Finding the share of Zn replaced by Hg that gives ZnSe (zinc blende) the lattice parameter a I want

To find the share of Zn replaced by Hg at which ZnSe (zinc blende) has a lattice parameter a of 5.99 Å (within 0.02 Å), I ran a series of PET-OMAD-S calculations with UPET. Only 0, 25, 50, 75 and 100 % are available as settings for the runs.

A first calculation at 25 % comes out at 5.76 Å.

That is lower than wanted. To find out in which direction to move, a second run was done at 50 %, with the result 5.88 Å.

From a straight line through the last two runs, the target should be met at around 73 %. The closest setting is 75 %, and it gives 6.00 Å.

That meets the target within the tolerance, so we can stop here.

Putting the runs together in the order they were made gives the following table.

| share replaced (%) | a (Å) |
|---|---|
| 25 | 5.76 |
| 50 | 5.88 |
| 75 | 6.00 |